Target: a band gap of 2.354 eV, within 0.200 eV. The candidates are 10 crystals that contain bromine. Their band gap is calculated one by one with AM05 in VASP.

For each candidate, the formation energy is known from previous calculations. The table collects these values.

| candidate | formation energy (eV/atom) |
|---|---|
| CaPbPBr (Pmm2) | −0.75 |
| NaBr (CsCl type) | −1.45 |
| NaBr (rock salt) | −1.59 |
| NaBr (NiAs type) | −1.53 |
| NaBr (P6_3/mmc) | −1.56 |
| Cs4Sn4Br5Cl7 (Pm) | −1.33 |
| CsSnBr3 (Pnma) | −1.25 |
| KCdI2Br (P4/mmm) | −1.00 |
| KBaI2Br (P4/mmm) | −1.73 |
| SrPbPBr (Pmm2) | −0.76 |

Among crystals that contain bromine, a higher formation energy mostly goes with a smaller band gap. Earlier results show this. The choice of candidate follows from it. KCdI2Br is calculated first. Its band gap is 0.000 eV. Too low. The next pick is NaBr (NiAs type), whose formation energy is lower, at −1.53 eV/atom. The result is 3.592 eV. A straight line through the last two results puts the target at a formation energy of about −1.35 eV/atom. Of the remaining candidates, Cs4Sn4Br5Cl7 comes nearest, at −1.33 eV/atom. It gives 2.562 eV. Drawn straight through the last two results, the line meets the target near −1.29 eV/atom in formation energy. CsSnBr3 comes nearest of the rest, at −1.25 eV/atom. The value is 2.317 eV. That is the crystal looked for. No further candidates are needed.